Matching a target transverse speed of sound among crystals of four elements

Among 16 crystals of four elements, we look for a crystal whose transverse speed of sound equals 2.4 km/s within 0.1 km/s. Each candidate is calculated in turn with PET-OMat-S in UPET.

The table below lists the mean nearest-neighbour distance of each candidate from earlier calculations.

| candidate | mean nearest-neighbour distance (Å) |
|---|---|
| Al2Ga2InSb5 (R3m) | 2.7087 |
| Al5InAs3P3 (Cm) | 2.4220 |
| CdPb3Se2S2 (R3m) | 2.9522 |
| Al2InB3As6 (Cm) | 2.2121 |
| MgZrTlAg (F-43m) | 3.0187 |
| Ti12Si4BC (P-62m) | 2.4813 |
| MgAg2SiS4 (Pmn2_1) | 2.2822 |
| Co6Pd2Si7Ge (Pm) | 2.3076 |
| SnPb2SeS2 (I4/mmm) | 2.9816 |
| CrAlMoC (P6_3mc) | 2.1872 |
| ZrNi2IrSi4 (Pm) | 2.3788 |
| Al2InSb2As (I-4m2) | 2.6442 |
| Mg3Zn2CdTe6 (P31m) | 2.7407 |
| Sc2Al2InN5 (C2/c) | 2.1106 |
| FeCo8Se6S2 (I4/mmm) | 2.2434 |
| Ti2TaNi3Ge3 (Amm2) | 2.4716 |

The choice follows a trend from earlier results for crystals of four elements: those with a larger mean nearest-neighbour distance mostly show a lower transverse speed of sound. The search begins with Al5InAs3P3, which yields 3.4 km/s. The value exceeds the target, and we choose Al2Ga2InSb5, whose mean nearest-neighbour distance is larger at 2.7087 Å. It gives 2.2 km/s. The last two results place the target at a mean nearest-neighbour distance of about 2.6609 Å on a straight line. Nearest among the remaining crystals is Al2InSb2As (2.6442 Å), which gave 2.4 km/s. With this result, the search finds the crystal that matches the target of 2.4 km/s.